I looked for the share of Sb replaced by As that brings the lattice parameter b of Al3GaSb4 (Pm) to 4.2636 Å, within 0.0200 Å, using PET-MAD-S 1.6 in UPET. For reference, the setup only allows runs at 0, 25, 50, 75 and 100 %.

The first run, at 50 %, gives 4.1664 Å. Too low. With only one point it isn't clear which way to move, so I tried 25 % next and got 4.2612 Å. This one is inside the tolerance, which ends the search.